### Biaxial strain in the (001) plane as a control on the minimum direct gap of BiCl3 (ReO3 type)

For BiCl3 (ReO3 type), we search for the biaxial strain in the (001) plane that yields a minimum direct gap of 1.05 eV within 0.01 eV, running LDA calculations in FLEUR. The structures we use had previously been relaxed with a different method, PBEsol. We restrict the runs to -2, -1, 0, +1 and +2 %, and no intermediate settings are computed.

A first run at +1 % returns 1.03 eV. The value lies below the target. One run alone does not reveal the direction, so we try -1 % next and obtain 0.88 eV. The direction of the last step is wrong. A run at +2 %, on the opposite side, gives 1.05 eV. This is within the tolerance of the target value, so the search ends.